Task: among 16 crystals of space group Pm, identify one whose formation energy is -0.227 eV/atom to within 0.040 eV/atom. The formation energy is obtained with PBE+D3(BJ) calculations in VASP 6.6.1, one crystal at a time. The following table lists the mean nearest-neighbour distance for each candidate, taken from earlier calculations.

| candidate | mean nearest-neighbour distance (Å) |
|---|---|
| Bi3SbTe4Se2 | 2.99 |
| Cd2Bi2BrClO4 | 2.28 |
| TaMo3Te3Se5 | 2.59 |
| Sb3AsTe4Se2 | 2.86 |
| TiMo3Se4S4 | 2.44 |
| Bi4Sb3AsTe6Se6 | 2.94 |
| ZrHfS6 | 2.33 |
| In8Te3Se3S2 | 2.66 |
| ZrHfP2Cl2 | 2.56 |
| Re2SeS3 | 2.41 |
| VPtSe3S | 2.42 |
| Ta2W2Se7S | 2.53 |
| GaAsSe2S2 | 2.46 |
| VSnSe2S2 | 2.45 |
| ZrHfTe2Se2 | 2.73 |
| NbGaSe2S2 | 2.43 |

Earlier results suggest that, for crystals of space group Pm, a larger mean nearest-neighbour distance usually comes with a higher formation energy, so we choose accordingly.

First, VPtSe3S: -0.518 eV/atom.

The result is too low, so a crystal with a larger mean nearest-neighbour distance comes next: TaMo3Te3Se5, with a mean nearest-neighbour distance of 2.59 Å. It gives -0.518 eV/atom.

Too low, so ZrHfTe2Se2 is tried next, with its larger mean nearest-neighbour distance of 2.73 Å. Result: -1.091 eV/atom.

The result for ZrHfTe2Se2 moved away from the target, against the rule of thumb, so the mean nearest-neighbour distance is not all that counts. The search continues. Since the value falls short of the target, we choose a larger mean nearest-neighbour distance: Bi3SbTe4Se2 (2.99 Å), which gives -0.251 eV/atom.

This is the crystal we were looking for, so the search ends here.